Finding the right maximum zone-centre phonon frequency without LO shift among crystals of space group R3

Task: among 17 crystals of space group R3, find one with a maximum zone-centre phonon frequency without LO shift of 629.62 cm⁻¹ to within 10.00 cm⁻¹. Candidates are calculated one after another with SevenNet-l3i5 in SevenNet.

For a start, here is the mean nearest-neighbour distance of each candidate from earlier calculations.

```
candidate    mean nearest-neighbour distance (Å)
Al2GaInS6                                  2.432
Sc2AlBiO6                                  2.023
Na2Nb2S3O3                                 2.214
Co3WSi4                                    2.339
LuScAlBiO6                                 2.041
MgZnSn2O6                                  2.061
AlIn3O6                                    2.016
Al4GaBi3O12                                1.983
Mg5ZnO6                                    1.993
Al5GaN6                                    1.905
MgZnSi2O6                                  1.832
MgZnGe2O6                                  1.924
HfTiGaCuO6                                 1.954
MgIn2GeO6                                  1.995
LaFe2RuO6                                  2.036
Li2NbPO6                                   1.827
YScAlBiO6                                  2.050
```

The choice is guided by earlier results for crystals of space group R3, where a larger mean nearest-neighbour distance mostly came with a lower maximum zone-centre phonon frequency without LO shift.

The first run is HfTiGaCuO6, giving 642.05 cm⁻¹. Since the value exceeds the target, the next candidate is Al4GaBi3O12, whose mean nearest-neighbour distance is larger at 1.983 Å. Its result is 729.28 cm⁻¹. Not what the rule of thumb predicted: Al4GaBi3O12 is further off. Mean nearest-neighbour distance isn't everything here. On to the next. Since the value exceeds the target, the next candidate is MgZnSn2O6, whose mean nearest-neighbour distance is larger at 2.061 Å. Its result is 596.55 cm⁻¹. The linear estimate points to a mean nearest-neighbour distance of about 2.042 Å. Closest among the rest is LuScAlBiO6, with 2.041 Å. Result: 652.67 cm⁻¹. The last result is above the target, so the search moves to a larger mean nearest-neighbour distance. YScAlBiO6, with 2.050 Å, gives 634.60 cm⁻¹. That settles it: this is the crystal we were looking for.